## Setting the mean nearest-neighbour distance of FeSe2 (Pnnm) by thickness of a film with (010) faces

This memo tracks a search on FeSe2 (Pnnm). The thickness of a film with (010) faces is varied until the mean nearest-neighbour distance is 2.3267 Å within 0.0010 Å. All runs use PET-OMat-S in UPET 0.3.1. The calculations cover 8.7, 11.6, 14.5 and 17.4 Å. No other settings are available.

The first run is at 11.6 Å. It gives 2.3204 Å.

The value is below target. To find the direction, we run at 17.4 Å. Result: 2.3332 Å.

Bracket: 11.6 Å to 17.4 Å. Next setting inside the bracket: 14.5 Å. Result: 2.3274 Å.

The result is close enough to 2.3267 Å. The search ends here, after three runs.